The question is at which biaxial strain in the (0001) plane the mean nearest-neighbour distance of CsBa2AsBr2 (P-6m2) reaches 3.4660 Å. A tolerance of 0.0020 Å is allowed. Calculations with PBE in the unnamed plane-wave code answer it. Only the following settings can be computed: -1.5, -0.75, 0, +0.75 and +1.5 %.

First run: at 0 %, the value is 3.4413 Å. The value so far is too low. We know that stretching a crystal usually moves its atoms apart. The next setting is therefore +1.5 %. It gives 3.4648 Å. The run at +1.5 % gives 3.4648 Å, which meets the target. In total, two runs were made.